**Searching among crystals of space group R3m for a crystal with a chosen minimum direct gap**

This search looks among 9 crystals of space group R3m for a minimum direct gap of 1.73 eV within 0.05 eV. Each candidate is calculated in turn with r2SCAN in VASP 6.6.1. Relaxation of the structures had been done with r2SCAN+D3(BJ) before this step.

For all candidates the mean atomic mass is known in advance, as the table shows.

| candidate | mean atomic mass (u) |
|---|---|
| MoSe2 | 85 |
| SeCO | 36 |
| Ga2SeS | 63 |
| SnPbAs2 | 119 |
| MoTeS | 85 |
| Bi2Te2Se | 150 |
| Bi2Sb2Te5Se | 138 |
| SiPbAs2 | 96 |
| MoTeSe | 101 |

Guiding the choice is a rule from earlier results for crystals of space group R3m: as mean atomic mass rises, minimum direct gap mostly falls. Starting with Bi2Sb2Te5Se, the calculation gives 0.47 eV. The value lies below the target. A candidate with a lower mean atomic mass is needed. MoTeSe, at 101 u, gives 1.38 eV. Since the result is too low, SiPbAs2 is chosen next for its lower mean atomic mass of 96 u, and it gives 0.49 eV. This moved away from the target. Clearly mean atomic mass is not the only factor, as SiPbAs2 shows, and the search continues. Since the result is too low, Ga2SeS is chosen next for its lower mean atomic mass of 63 u, and it gives 1.75 eV. Being within the tolerance, this crystal concludes the search.